We search 13 crystals that contain hafnium for a band gap of 0.62 eV, within 0.10 eV. Each candidate needs its own calculation. These use LDA in GPAW. These calculations start from structures relaxed with PBE. The table below lists the candidates with their known mean atomic mass.

| candidate | mean atomic mass (u) |
|---|---|
| ZrHf2GeO8 (Amm2) | 54.1 |
| HfGeO3 (Amm2) | 59.8 |
| HfVNiSi2 (I-4m2) | 68.9 |
| Hf2SiPbO8 (P2) | 60.0 |
| KHfAsCl2 (P-6m2) | 72.7 |
| Hf2Nb4B5 (C2) | 71.2 |
| HfTiO4 (P-4m2) | 48.4 |
| Y2ZrHfO7 (Imma) | 50.9 |
| ZrHfSi2O8 (I-4) | 37.8 |
| ZrHfNbGeO8 (P222) | 46.9 |
| Zr2HfTiN4 (Cm) | 58.1 |
| HfV2MoSe8 (Cmmm) | 84.0 |
| ZrHfNbN3 (P2_1/m) | 67.4 |

We know something about crystals that contain hafnium from earlier results. When their mean atomic mass rises, their band gap mostly falls. So a candidate with a higher mean atomic mass likely has a smaller band gap. The first candidate is HfGeO3. Its band gap comes out as 2.45 eV. The last result is too high. We therefore try KHfAsCl2, whose mean atomic mass of 72.7 u is higher. This gives 0.65 eV. The value agrees with 0.62 eV within the tolerance. So this crystal is the one we wanted.